There are 16 crystals of three elements to choose from. We want one with an effective electron mass of 0.669 mₑ, give or take 0.020 mₑ. Each candidate is calculated in turn with PBE+U in VASP.

The minimum direct gap of every candidate is already known from earlier calculations. Here they are.

| candidate | minimum direct gap (eV) |
|---|---|
| SiGeO4 (F-43m) | 3.792 |
| MgPbS2 (P3m1) | 1.773 |
| Zr2GeO6 (C222) | 4.542 |
| Zn2SeS (P3m1) | 1.717 |
| K2LiSb (Cmcm) | 0.953 |
| BeCdF4 (Cmmm) | 4.008 |
| MgZnO2 (P-6m2) | 2.491 |
| Ti2GeO6 (C222) | 3.828 |
| K2CuSb (Cmcm) | 1.401 |
| ZnGeN2 (R-3m) | 1.088 |
| Zn2TeS (R3m) | 0.461 |
| HfSnO3 (cubic perovskite) | 1.796 |
| TaFeSb (half-Heusler) | 1.574 |
| GeCO4 (F-43m) | 2.757 |
| ZnPbS2 (P3m1) | 1.596 |
| Hf2GeO6 (C222) | 4.396 |

Earlier results for crystals of three elements show a pattern. Those with a larger minimum direct gap mostly have a larger effective electron mass. This guides the choice of the next candidate. We start with TaFeSb. The result is 0.339 mₑ. That is too low. So the next crystal should have a larger minimum direct gap. We pick MgZnO2, with 2.491 eV. It gives 0.260 mₑ. The result for MgZnO2 moved away from the target, against the rule of thumb. So the minimum direct gap is not all that counts. The search goes on. To bring the value up, we need a larger minimum direct gap. BeCdF4 has 4.008 eV and gives 0.519 mₑ. Too low. Zr2GeO6 has a larger minimum direct gap, namely 4.542 eV, so it comes next. It gives 0.744 mₑ. A straight line through the last two results puts the target at a minimum direct gap of about 4.364 eV. Of the crystals left, Hf2GeO6 comes closest, at 4.396 eV. It gives 0.667 mₑ. The result is within the tolerance of the target value. This crystal is the answer.